**A screen of crystals that contain indium by volume per atom**

In this part we want to find which of 13 crystals that contain indium has a volume per atom of 27.069 Å³, within 0.800 Å³. The volume per atom is calculated for one candidate at a time with PW91 in Quantum ESPRESSO 7.5.

We already have the mean atomic mass for all candidates. It is given in the following table.

| candidate | structure | mean atomic mass (u) |
|---|---|---|
| GaInSb2 | P3m1 | 107.0 |
| InIr | CsCl type | 153.5 |
| Na2LiInP2 | P-4m2 | 38.3 |
| GaInN2 | P3m1 | 53.1 |
| GaInAs2 | P3m1 | 83.6 |
| InAlN2 | P3m1 | 42.5 |
| GaInP2 | P3m1 | 61.6 |
| YIn3 | Cu3Au type | 108.3 |
| InAlN2 | R-3m | 42.5 |
| TiIn | P4/mmm | 81.3 |
| YSc2InN4 | Pmm2 | 43.7 |
| BaIn2Si2 | P4mm | 84.6 |
| Ti2InC | P6_3/mmc | 55.6 |

Our choice was guided by earlier results for crystals that contain indium, where those with a higher mean atomic mass mostly also have a larger volume per atom.

We started with BaIn2Si2, which gives 32.353 Å³. Since this is too high, the next candidate should have a lower mean atomic mass. We chose GaInP2 (61.6 u) and got 23.586 Å³. From a straight line through the last two results, the target lies at a mean atomic mass of about 70.7 u. The nearest candidate left is TiIn, with 81.3 u, giving 19.194 Å³. With TiIn the value moved the wrong way, even though the rule of thumb said otherwise. The mean atomic mass alone does not settle it, so we went on. Since the value was below the target, the search moved to a higher mean atomic mass with GaInAs2, at 83.6 u, which gave 26.625 Å³. So this is the crystal we were looking for.